Biaxial strain in the (0001) plane and the strain normal to the plane of Al2Ga2In3As7 (R3m)

For Al2Ga2In3As7 (R3m), which biaxial strain in the (0001) plane gives a strain normal to the plane of -0.233 %, within 0.050 %? Each run is a PET-OMat-S calculation in UPET. Only the following settings are available: -1, -0.5, +0.5 and +1 %.

A first calculation at -1 % yields 0.527 %. Because a crystal that is stretched in a plane usually gets thinner across it and the current value is too high, the next setting to try is +0.5 %. This yields -0.246 %. The target was -0.233 %. This result is within the tolerance, so the search ends.